Among 12 crystals of three elements, the goal is a maximum zone-centre phonon frequency without LO shift of 369.45 cm⁻¹, within 10.00 cm⁻¹. Candidates are calculated individually with rev-vdW-DF2 using CP2K.

Earlier calculations give the volume per atom for every candidate, listed below.

\begin{tabular}{lrr}
\hline
candidate & structure & volume per atom (Å³) \\
\hline
ZrSnS4 & P2/m & 22.87 \\
PtMoS4 & P2/m & 18.63 \\
Hg5Te4Se & I4/mmm & 28.28 \\
WSnTe4 & P2/m & 30.58 \\
Cs3RbBr4 & Im-3m & 38.63 \\
Cs3RbCl4 & Im-3m & 33.75 \\
YAlN2 & R-3m & 11.56 \\
PtReS4 & C2/m & 18.36 \\
TiSnSe4 & C2/m & 24.72 \\
RuSbAs & Pmn2\_1 & 19.81 \\
GeSnP2 & I-42d & 23.54 \\
HfSnS4 & P-3m1 & 22.63 \\
\hline
\end{tabular}

Among crystals of three elements, the earlier results show a trend: a larger volume per atom mostly comes with a lower maximum zone-centre phonon frequency without LO shift. This tells us where to look. The first candidate is PtMoS4, with a maximum zone-centre phonon frequency without LO shift of 349.50 cm⁻¹. This is too low. Going to a smaller volume per atom leads to PtReS4, at 18.36 Å³, which gives 372.73 cm⁻¹. So PtReS4 is the answer, with 372.73 cm⁻¹. In total this needed two runs.